A crystal with a chosen density among crystals of space group R3m

The goal here is to find, among 10 crystals of space group R3m, one with a density of 5.44 g/cm³, within 0.10 g/cm³. Candidates were calculated one after another with PET-OMAD-S+D3(BJ) in UPET.

The candidates are listed below together with their mean atomic mass, which was already available.

```json
[
  {"candidate": "BiSb3Te2Se4", "mean atomic mass (u)": 114.53},
  {"candidate": "Ga3AlN4", "mean atomic mass (u)": 36.52},
  {"candidate": "Al7Sb2As5", "mean atomic mass (u)": 57.64},
  {"candidate": "Hg5Te2Se2S", "mean atomic mass (u)": 144.82},
  {"candidate": "YInB2N4", "mean atomic mass (u)": 35.17},
  {"candidate": "Ga7Sb2As5", "mean atomic mass (u)": 79.01},
  {"candidate": "Sc2AlIn2N5", "mean atomic mass (u)": 41.66},
  {"candidate": "Mg5Zn3O8", "mean atomic mass (u)": 27.85},
  {"candidate": "In7Sb2As5", "mean atomic mass (u)": 101.56},
  {"candidate": "TiSi3C4", "mean atomic mass (u)": 22.52}
]
```

Earlier data on crystals of space group R3m point the way here. Those with a higher mean atomic mass mostly show a higher density.

First in line is Mg5Zn3O8. Its density is 4.98 g/cm³. Since the value is too low, the next candidate should have a higher mean atomic mass. That is Sc2AlIn2N5, at 41.66 u, and it yields 6.35 g/cm³. A straight-line estimate through the last two results lands at a mean atomic mass of about 32.49 u. Since YInB2N4, at 35.17 u, is closest among the rest, it was run next and gave 5.49 g/cm³. That matches the target of 5.44 g/cm³, and the search ends with this crystal.